This entry seeks the thickness of a film with (11-20) faces at which SrHfB2C2 (P-3m1) has a surface energy of 1.41 J/m². A deviation of 0.01 J/m² is accepted. The runs use PBEsol in Quantum ESPRESSO. Only the settings 4.4, 5.9, 7.4 and 8.9 Å are available for runs.

Run one is at 4.4 Å. It gives 1.44 J/m². The opening run used the extreme setting at one end. Its value lay above the target. The remaining candidates all lie on one side of it. Of these, 7.4 Å comes next. It yields 1.37 J/m². The target lies between the results at 4.4 Å and 7.4 Å. The next run is at 5.9 Å, between the two. It gives 1.41 J/m². The result matches the target of 1.41 J/m² within the tolerance. The search stops after three runs.